**Screening crystals that contain bromine by volume per atom**

To identify, among 10 crystals that contain bromine, a crystal with a volume per atom of 27.164 Å³ to within 0.600 Å³, PBE calculations in VASP are carried out for one candidate after another. Each candidate's mean atomic mass is known from the outset and appears in the table that follows.

```
candidate   structure  mean atomic mass (u)
BaBrF          P4/nmm                  78.7
Mg2PBr           P3m1                  39.9
Al2PBr           R-3m                  41.2
InTlIBr          P4mm                 131.5
Fe2PBr            R3m                  55.6
CsRb3I2Br2     I4/mmm                 100.4
NaAuBr3          C2/m                  91.9
CuAgBr2           R3m                  82.8
Li2AgBr3         C2/m                  60.2
SnIBr          P4/nmm                 108.5
```

In earlier results for crystals that contain bromine, the mean atomic masses and volumes per atom have mostly risen together, a higher mean atomic mass usually meaning a larger volume per atom. The selection follows this pattern.

1. Starting with Fe2PBr, one obtains a volume per atom of 18.391 Å³.
2. The next candidate, CuAgBr2, has a higher mean atomic mass, namely 82.8 u, since the last result was too low. Its value is 26.982 Å³.

As the value lies within the tolerance of the target, this crystal is the one sought, found after two runs.